Search among crystals that contain nickel for a target mean nearest-neighbour distance

Which of 11 crystals that contain nickel has a mean nearest-neighbour distance of 2.5653 Å, within 0.0200 Å? The mean nearest-neighbour distance is calculated for one candidate at a time with MACE-MPA-0 in MACE 0.3.16.

Each candidate's mean atomic mass is available in advance, as listed here.

| candidate | structure | mean atomic mass (u) |
|---|---|---|
| NiSi2 | fluorite | 38.29 |
| Ni2Ir5Si2Ge2 | P3m1 | 116.36 |
| Ni2SiAs | Pmn2_1 | 55.10 |
| Ta3Ni | Cu3Au type | 150.39 |
| ZrNiGe2 | P4/nmm | 73.79 |
| YNiCu | Imma | 70.38 |
| Fe2Ni3 | R-3m | 57.55 |
| Ni3Tc | Cu3Au type | 68.27 |
| Na2NiH4Se2O10 | P-1 | 22.45 |
| VFeNi3Pd3 | P-4m2 | 75.27 |
| Al3CoNi2 | P-3m1 | 42.88 |

Earlier results for crystals that contain nickel show that those with a higher mean atomic mass mostly have a larger mean nearest-neighbour distance. This guides the choice.

1. The search starts with Ni2SiAs, which gives 2.3270 Å.
2. This is too low, so the next candidate has a higher mean atomic mass: VFeNi3Pd3, with 75.27 u. It gives 2.6155 Å.
3. From the last two points, a linear estimate points to a mean atomic mass of roughly 71.76 u. YNiCu, with 70.38 u, is the nearest candidate left. Its result is 2.7211 Å.
4. Contrary to the rule of thumb, YNiCu is further from the target than the previous candidate. The mean atomic mass is not the only factor. To bring the value down, Fe2Ni3 is taken next, with a lower mean atomic mass of 57.55 u. It gives 2.5172 Å.
5. Joining the last two results by a straight line, the target corresponds to a mean atomic mass near 60.58 u. Next is Ni3Tc, at 68.27 u, giving 2.5669 Å.

This is the crystal sought, and the search ends.